### Finding the share of Ni replaced by Pd that gives Ni (fcc) the wanted shear modulus

Problem: at which share of Ni replaced by Pd does the shear modulus of Ni (fcc) reach 111.41 GPa, to within 3.00 GPa? We answer this with PBEsol calculations in the unnamed plane-wave code. Keep in mind that calculations are available only at 0, 25, 50, 75 and 100 %, so the answer has to be one of these settings.

The first run, at 100 %, gives 51.19 GPa. A value that is too low at an extreme setting leaves only one direction open. Accordingly, 75 % was examined next, and it gave 69.69 GPa.

The linear estimate through the last two runs is about 19 %. At 25 %, the nearest setting available, the result is 97.99 GPa. Drawing a straight line through the last two results, we expect the target at about 1 %. The nearest setting we can use is 0 %, and it gives 110.39 GPa. This meets the target of 111.41 GPa within the tolerance, so no further runs are needed.